GaIn3Te3Se (Immm): setting the volume per atom by share of In replaced by Al

For GaIn3Te3Se (Immm), we search for the share of In replaced by Al that gives a volume per atom of 24.0 Å³, with a tolerance of 0.2 Å³. The calculations use r2SCAN in VASP 6.6.1. Runs can only be done at the following settings: 0, 33.3, 66.7 and 100 %.

At 0 %, our first calculation gives 27.9 Å³. The first run used the setting at one end of the range, and its result was already too high. That leaves only the settings on one side, so the next run uses 66.7 %, which gives 25.2 Å³. A straight line through the last two runs reaches the target at about 96 %. The nearest setting available is 100 %, which gives 23.9 Å³. That falls within the tolerance, so the search is finished.

For reference, here are all of the runs in the order they were carried out.

| share replaced (%) | volume per atom (Å³) |
|---|---|
| 0 | 27.9 |
| 66.7 | 25.2 |
| 100 | 23.9 |